**Screening crystals of space group Cm that contain arsenic by minimum optical phonon frequency**

Among 13 crystals of space group Cm that contain arsenic, which one has a minimum optical phonon frequency of 37 cm⁻¹ (within 1 cm⁻¹)? We compute candidates singly with r2SCAN in the unnamed plane-wave code. Earlier calculations give the volume per atom of each candidate, as the following table lists.

```
candidate    volume per atom (Å³)
AlGaIn2AsN3                15.452
AlGa3As2P2                 21.531
AlGa3Sb2As2                25.805
AlIn2BiAs2                 29.344
AlGaInAs3                  24.547
Ga3BAs3N                   17.589
AlInBAs3                   21.061
AlGaIn2As4                 25.480
Al6SbAsP4                  22.216
In4SbAsP2                  28.660
Ga6SbAsP4                  21.913
AlGa3Bi2As2                27.114
In6SbAsP4                  27.604
```

Earlier results on crystals of space group Cm that contain arsenic guide the search. In that group, crystals whose volume per atom is larger mostly have a lower minimum optical phonon frequency.

The first candidate is In4SbAsP2, and its minimum optical phonon frequency comes out as 40 cm⁻¹. We need a larger volume per atom and take AlIn2BiAs2, with 29.344 Å³. It returns 37 cm⁻¹. With this the target 37 cm⁻¹ is reached, and this crystal is our answer. The search uses two runs.